Here we search for one setting. What pressure brings the minimum direct gap of K5LiSe3 (P-62m) to 1.516 eV? We accept any result within 0.007 eV. The runs use VASP with PBE. The available settings are 0, 1, 2 and 3 GPa. No values in between can be computed here.

Run one, at 0 GPa, gives 1.403 eV. The first run sat at the edge of the available settings. Its result was too low, so every remaining candidate lies on one side. We try 1 GPa and get 1.468 eV.

Draw a straight line through the last two runs. It reaches the target at about 1.7 GPa. The nearest available setting is 2 GPa. It gives 1.511 eV. This is within the tolerance, and the search ends. In total we made three runs.